At which share of Ga replaced by Al does the lattice parameter c of GaCdAsS (R3m) come to 20.2164 Å, within 0.0070 Å? This is determined with r2SCAN in the unnamed plane-wave code. Calculations are available for 0, 25, 50, 75 and 100 % only.

A first run at 100 % gives 20.0814 Å. Since the value at the extreme setting was already too low, the search is limited to the settings on one side. 75 % is tried next and gives 20.1187 Å. A straight line through the last two runs reaches the target at about 10 %. The nearest available setting, 0 %, gives 20.2136 Å. With this, the tolerance is satisfied. In total, three runs were made.

The runs are summarised in the following table, in the order in which they were carried out.

```
share replaced (%)	c (Å)
100	20.0814
75	20.1187
0	20.2136
```